We want the minimum direct gap of Y2Zr2O7 (Fd-3m) at 5.25 eV, within 0.01 eV, and need the biaxial strain in the (001) plane that gets us there. Method: PBE0@PBE, program: GPAW 26.7.0. All geometries had been relaxed with r2SCAN before this step. The available settings are limited to -2.4, -1.6, -0.8 and 0 %, and the answer must be sought among these.

At 0 % the first run comes out at 5.39 eV. Since the first run already used an extreme setting and its value was too high, the search can only move one way. -0.8 % is next and gives 5.32 eV.

From a straight line through the two latest results, the target should be near -1.60 %. At -1.6 %, the closest option, the result is 5.25 eV. That matches 5.25 eV within the tolerance. Search finished.